Finding the strain along [001] under uniaxial stress that gives Al3Ga2InP6 (Cm) a target uniaxial stress

The task is to find the strain along [001] under uniaxial stress that gives Al3Ga2InP6 (Cm) a uniaxial stress of 0.587 GPa, to within 0.100 GPa. The runs use GFN1-xTB in tblite. Calculations are available only at the following settings: -1.6, -0.8, +0.8 and +1.6 %.

The first run, at -0.8 %, gives -0.510 GPa. The value so far is too low. Since more stretching needs more tensile stress, the next run moves to +0.8 %, which gives 0.531 GPa. The result is close enough to the target of 0.587 GPa, and the search stops here.